### Tuning the in-plane stress of YTiGe (P4/nmm) by biaxial strain in the (001) plane

At what biaxial strain in the (001) plane does YTiGe (P4/nmm) attain an in-plane stress of 2.2 GPa, to within 0.5 GPa? Calculations with PBEsol in GPAW are used to answer this. Within this study, a crystal can be evaluated at -2.4, -1.2, +1.2 and +2.4 % only.

The first run, at −1.2 %, gives −2.4 GPa. The result up to this point is too low. Given that more stretching needs more tensile stress, the setting +1.2 % is examined next. It gives 2.2 GPa. The result lies within the tolerance, so the search is concluded.